This page follows a search among 9 crystals with the rock-salt structure for a volume per atom of 24.771 Å³, within 0.600 Å³. Each candidate gets its own vdW-DF3-opt1 calculation in Quantum ESPRESSO. Below, each candidate comes with its known mean atomic mass.

| candidate | mean atomic mass (u) |
|---|---|
| AlAs | 51 |
| LaS | 85 |
| HfN | 96 |
| GaN | 42 |
| MgTe | 76 |
| YS | 60 |
| HgSe | 140 |
| AlN | 20 |
| MgSe | 52 |

Among crystals with the rock-salt structure, a higher mean atomic mass mostly goes with a larger volume per atom, according to earlier results. This guides which candidate we try.

1. Our first calculation, for YS, yields 20.594 Å³.
2. Too low, so we pick LaS, with a higher mean atomic mass of 85 u, and get 24.730 Å³.

That makes this crystal the one we want, and we stop here.